Target minimum direct gap: a search among crystals that contain bismuth

This workflow searches 11 crystals that contain bismuth for a minimum direct gap of 4.7 eV, accepting results within 0.2 eV. Each candidate is calculated in turn with PBE0@PBE in GPAW. These calculations start from structures that had already been relaxed with PBE+D3(BJ).

The mean atomic mass of each candidate is already known and is listed below.

```
candidate        mean atomic mass (u)
Bi3SbS6 (R-3m)                     94
Bi4Te5Se (Pm)                     155
BiPF10 (P-1)                       36
Bi3SbTe6 (R-3m)                   151
Bi2TeSeS (R3m)                    131
Bi3SbTe6 (Cm)                     151
InBiTeSe2 (R3m)                   122
LiBiCl4 (C2/m)                     60
Bi2S3 (R-3m)                      103
BiSbTeSe2 (R3m)                   123
Bi2I3Br3 (Cm)                     130
```

The choice of candidate is guided by earlier results for crystals that contain bismuth: in these, the mean atomic mass and minimum direct gap mostly move in opposite directions, so a higher mean atomic mass points to a smaller minimum direct gap. We begin with Bi3SbS6, which gives 1.4 eV. As the value falls short of the target, a crystal with a lower mean atomic mass is chosen next. This is BiPF10, at 36 u, and the result is 4.8 eV. This is the crystal the search was looking for, so it ends here.